Si2GeO6 (C2): the biaxial strain in the (001) plane required for a given density

It was to be found at which biaxial strain in the (001) plane the density of Si2GeO6 (C2) comes to 2.945 g/cm³, within 0.007 g/cm³. For this, calculations were run with PET-OMat-S in UPET. Calculations are restricted to the settings 0, +1, +2 and +3 %, and no others can be run.

First, a run at 0 % was made, giving 3.042 g/cm³. So far the value is too high. The next setting, +1 %, was picked on the side indicated by the fact that stretching a crystal usually lowers its density, and it gave 2.992 g/cm³. A linear estimate from the last two runs puts the target at about +1.9 %, so the nearest setting available, +2 %, was used next. It gave 2.947 g/cm³. The target of 2.945 g/cm³ is met within the tolerance, so no further runs were needed.